We ask at which pressure the minimum direct gap of Zn3SeS2 (P6_3mc) reaches 3.15 eV, within 0.02 eV, and answer with HSE06 calculations in VASP. We take the crystal structures as relaxed with PBEsol and do not relax them again. Runs are available at 0, 2, 4, 6 and 8 GPa and at no other setting.

The first run, at 0 GPa, gives 2.85 eV. Because the first run sits at an extreme setting and falls short of the target, every remaining candidate lies on one side of it. The next run uses 2 GPa and yields 2.96 eV.

Drawing a straight line through the last two results places the target near 5.5 GPa. We take 6 GPa, the nearest setting we can use, and obtain 3.15 eV. This falls inside the tolerance, and no further run is needed.

The table below lists every run described above, in the order we carry them out.

| pressure (GPa) | minimum direct gap (eV) |
|---|---|
| 0 | 2.85 |
| 2 | 2.96 |
| 6 | 3.15 |